Which strain along [11-20] under uniaxial stress gives Mg3Sb2 (P-3m1) a volume per atom of 25.627 Å³, within 0.020 Å³? We find out by calculation with PBEsol in VASP. Only the settings -2, -1, 0, +1 and +2 % are open to us.

At 0 %, the first run yields 25.815 Å³. So far the value is too high. We know that stretching a crystal usually gives it more volume. The search therefore moves to −2 %. The result is 25.631 Å³. The target was 25.627 Å³. This result lies within the tolerance, so we stop after two runs.